The task was to find the shear strain between [001] and [100] at which the mean nearest-neighbour distance of TiO2 (rutile) reached 1.940 Å, within 0.001 Å. This was answered with calculations using PBEsol in VASP. Runs could be carried out only at 0, +1.5, +3 and +4.5 %.

Starting at +3 %, the calculation returned 1.935 Å. This came out too low, but one run alone did not show the direction, so a second run followed at +1.5 %, giving 1.940 Å. This was within the tolerance, and the search ended there.